**Matching a prescribed density of states near the Fermi level within a set of crystals that contain zirconium**

Among 9 crystals that contain zirconium, the aim is to find one with a density of states near the Fermi level of 0.42 states/eV per atom, within 0.02 states/eV per atom, calculating one candidate at a time with PBEsol in VASP. Earlier calculations give the mean nearest-neighbour distance of each candidate, as listed below.

| candidate | mean nearest-neighbour distance (Å) |
|---|---|
| ZrCd2 (cubic Laves) | 2.954 |
| ZrZn (CsCl type) | 2.853 |
| YZrHf2 (P-6m2) | 3.129 |
| Zr2Au (I4/mmm) | 2.954 |
| ZrTi2NbN4 (P2/m) | 2.142 |
| ZrPtP2 (P4/nmm) | 2.608 |
| ZrTi3N4 (R-3m) | 2.133 |
| Zr6TiTe2 (P-62m) | 2.840 |
| ZrTiWC (P-6m2) | 2.346 |

Among crystals that contain zirconium, a larger mean nearest-neighbour distance has mostly gone with a higher density of states near the Fermi level in earlier results, and the choice of candidates follows this. The first candidate is YZrHf2, with a density of states near the Fermi level of 0.92 states/eV per atom. The result is too high, so the next candidate should have a smaller mean nearest-neighbour distance: ZrPtP2, at 2.608 Å, which gives 0.47 states/eV per atom. With the value too high, ZrTi2NbN4 follows, having a smaller mean nearest-neighbour distance of 2.142 Å. It gives 0.41 states/eV per atom. ZrTi2NbN4 meets the target with 0.41 states/eV per atom, after three runs.